**Finding the shear strain between [110] and [001] that gives BP (zinc blende) a chosen band gap**

Which shear strain between [110] and [001] gives BP (zinc blende) a band gap of 1.372 eV? We accept any result within 0.010 eV. To find out, we run r2SCAN+D4 calculations in VASP 6.6.1. Keep in mind that only a few settings are available. They are 0, +1.12, +2.25 and +3.38 %.

Let us start with 0 %. The result is 1.422 eV. The first run sat at one end of the range of settings, and its result came out too high. That leaves settings on one side only. The next run, at +2.25 %, gives 1.292 eV.

The last two runs define a straight line. That line hits the target near +0.9 %. We run at +1.12 %, the nearest setting, and obtain 1.366 eV. +1.12 % is the answer. It gives 1.366 eV, which meets the target of 1.372 eV. This took three runs.